Question: at which pressure does B6AsN5 (Cm) reach a minimum direct gap of 2.597 eV, to within 0.020 eV? The answer comes from GFN1-xTB calculations run in tblite 0.8.0. Runs exist for 0, 4, 8 and 12 GPa and for no other settings.

At 0 GPa, the first result is 2.145 eV. At the end of the range, the first run gave a value that is too low. That leaves settings on one side only. Next is 4 GPa, which gives 2.326 eV.

The direction was right, the distance not yet. The next run, at 8 GPa, gives 2.463 eV. A linear estimate from the last two runs points to about 11.9 GPa. We use 12 GPa, the closest setting available, and get 2.588 eV. That result is within the tolerance, which ends the search.